## Search among crystals that contain hafnium for a given formation energy

This entry records a search among 11 crystals that contain hafnium for one with a formation energy of −3.040 eV/atom, to within 0.100 eV/atom. Candidates are calculated one after another using MACE-MPA-0 in MACE. The mean nearest-neighbour distance of each candidate is known from earlier calculations and is listed below.

| candidate | mean nearest-neighbour distance (Å) |
|---|---|
| HfPtSi (Pnma) | 2.564 |
| Hf5CrN6 (P4/mmm) | 2.179 |
| Hf2Ni (antifluorite) | 2.687 |
| ZrHf2N (Cmmm) | 2.234 |
| HfSiO4 (Fmmm) | 1.734 |
| Hf4ZnCdO10 (Amm2) | 2.043 |
| HfMoGe2 (Immm) | 2.644 |
| ZrHf2NbO8 (P2) | 2.070 |
| Ca2HfSnO6 (P4/mmm) | 2.203 |
| HfSi4GeN8 (I-4) | 1.776 |
| SrHfTiPbO6 (F-43m) | 2.165 |

In earlier work on crystals that contain hafnium, crystals with a larger mean nearest-neighbour distance have mostly shown a higher formation energy. The next candidate is chosen with this in mind. First, ZrHf2NbO8 was calculated, giving −3.368 eV/atom. The value lies below the target. The next calculation was for SrHfTiPbO6, which has a larger mean nearest-neighbour distance (2.165 Å), and the result was −2.996 eV/atom. This identifies the crystal in question, and no further candidates were examined.